The search covers 10 crystals of 5 elements. Target: a minimum direct gap of 0.8 eV, within 0.1 eV. Each candidate is calculated in turn, with r2SCAN in VASP 6.6.1. Earlier calculations supply the mean nearest-neighbour distance for each candidate. The table below gives them.

| candidate | mean nearest-neighbour distance (Å) |
|---|---|
| Li2ZnGeSe2S2 (Fmm2) | 2.3285 |
| LuAl2CNO (R-3m) | 1.9862 |
| CuAgHgSiSe4 (I-4) | 2.4075 |
| K3Ta2NbB2O12 (Amm2) | 1.8407 |
| CsRbSiI5Br (Imm2) | 2.9225 |
| RbKInAgCl6 (F-43m) | 2.7668 |
| Cs2K3NaTeO2 (P-4m2) | 2.7170 |
| HfSiGePbO8 (P-1) | 1.8677 |
| LaAg2BiSe2O2 (P4mm) | 2.5567 |
| KLaMgTeO6 (F-43m) | 2.0986 |

Earlier results cover crystals of 5 elements. In these, the minimum direct gap is mostly smaller where the mean nearest-neighbour distance is larger. The search uses this as a guide.

The first candidate is LuAl2CNO. Its minimum direct gap comes out at 1.6 eV. Too high. Li2ZnGeSe2S2, with a larger mean nearest-neighbour distance of 2.3285 Å, comes next. It yields 1.7 eV. The rule of thumb fails for Li2ZnGeSe2S2. The result moved away from the target. The mean nearest-neighbour distance is only a partial guide. With the value above the target, the search moved to Cs2K3NaTeO2, a crystal with a larger mean nearest-neighbour distance (2.7170 Å), which gives 0.4 eV. A straight line through the last two results puts the target at a mean nearest-neighbour distance of about 2.5975 Å. Of the remaining candidates, LaAg2BiSe2O2 comes nearest, at 2.5567 Å. It gives 0.8 eV. This crystal meets the target of 0.8 eV. The search stops.